## Finding the biaxial strain in the (0001) plane at which Li3P (P6_3/mmc) reaches a target in-plane stress

The task is to bring the in-plane stress of Li3P (P6_3/mmc) to 2.213 GPa, within 0.200 GPa, by changing the biaxial strain in the (0001) plane. Each run is a PBEsol calculation in SIESTA 5.4.2. Only a fixed set of settings can be used. These are -2, -1, +1 and +2 %.

Our first calculation is at −2 %. It yields −2.588 GPa. The last run gives a value that is too low. The next setting follows from the fact that more stretching needs more tensile stress. It is −1 %, and it gives −1.246 GPa.

A linear estimate puts the target at about +1.6 %. We choose the nearest setting, +2 %. The run gives 2.160 GPa. The value matches 2.213 GPa within the tolerance, and no further run is needed.